We want to find the biaxial strain in the (100) plane at which Ga2O3 (C2/m) attains an electronic permittivity of 3.83, to within 0.01. This is done with a series of calculations using r2SCAN in the unnamed code. The settings available for the runs are limited to -2.4, -1.2, 0, +1.2 and +2.4 %.

At 0 %, the initial run gives a value of 3.77.

The value so far lies below the target. Since one run cannot show the direction to go, we try -1.2 % next and obtain 3.75.

From the last two points, a straight line hits the target at about +3.6 %. Running at +2.4 %, as close as the settings allow, yields 3.83.

This lies within the tolerance of the target, so the search ends here.